At which share of O replaced by S does the maximum zone-centre vibration frequency of CaTiO3 (I4/mcm) come to 702 cm⁻¹, within 20 cm⁻¹? We answer this with MACE-MPA-0 calculations in MACE. Runs are available at 16.7, 50, 83.3 and 100 % and at no other setting.

The search begins at 16.7 %, which gives 762 cm⁻¹.

The opening run at the edge of the range returns a value above the target. That leaves settings on one side only, and 83.3 % comes next, with a result of 493 cm⁻¹.

The target lies between the results at 16.7 % and 83.3 %, so we run at 50 %, between them. It gives 715 cm⁻¹.

This falls inside the tolerance, and no further run is needed.